# YAlIr (Imma): distance to the site's neighbours controlled by share of Al replaced by Zn

Which share of Al replaced by Zn gives YAlIr (Imma) a distance to the site's neighbours of 2.6495 Å, to within 0.0020 Å? PBEsol runs in VASP settle this. Only the settings 0, 8.33, 12.5 and 25 % are available for runs.

The search starts at 8.33 %, which gives 2.6549 Å.
Too high. With one run the direction is unknown, so a second run is made at 12.5 %. It gives 2.6565 Å.
The last step went the wrong way. The next run, on the other side, is at 0 % and gives 2.6443 Å.
Result: no setting qualifies. The neighbours 0 % and 8.33 % bracket 2.6495 Å without reaching the tolerance. 0 % is nearer, with 2.6443 Å. On a straight line between them, 2.6495 Å is reached at about 4.1 %.